Using PET-MAD-S 1.6 in UPET 0.3.1, the pressure was adjusted from run to run to bring the lattice parameter b of Cd5HgTe6 (C2/m) to 4.2094 Å, within 0.0040 Å. The available settings are limited to 0, 1, 2, 3 and 4 GPa.

At 0 GPa, the starting point, the result is 4.2935 Å.

The current value is too high, and pressure usually shortens the lattice parameters. The search therefore continued with 1 GPa, which produced 4.2743 Å.

Drawing a straight line through the last two results puts the target near 4.4 GPa. At 4 GPa, the nearest setting available, the value is 4.2100 Å.

The result falls within the tolerance, which completes the search.